Finding a crystal with a chosen density among crystals of the CsCl type

We look for a density of 13.3 g/cm³, within 0.4 g/cm³, among 14 crystals of the CsCl type. The candidates are calculated one after the other with PW91, run in SIESTA. The mean atomic mass of every candidate is known beforehand and is shown below.

| candidate | mean atomic mass (u) |
|---|---|
| FeNi | 57 |
| FeCo | 57 |
| CoPt | 127 |
| CdAg | 110 |
| CaIn | 77 |
| AlIr | 110 |
| TiIr | 120 |
| NaI | 75 |
| FePd | 81 |
| NaBr | 51 |
| AlCo | 43 |
| FePt | 125 |
| TiPd | 77 |
| PdSi | 67 |

We can make use of earlier results for crystals of the CsCl type. In those, the mean atomic mass and the density mostly rise together, so a higher mean atomic mass points to a higher density.

The search opens with CaIn, whose density turns out to be 4.4 g/cm³. The value is below the target. We therefore choose CoPt, which has a higher mean atomic mass of 127 u, and obtain 15.3 g/cm³. A straight line through the last two results puts the target at a mean atomic mass of about 118 u. Of the crystals left, TiIr comes nearest, with 120 u. It gives 13.2 g/cm³. The result lies within the tolerance, so we have found the crystal we wanted after three runs.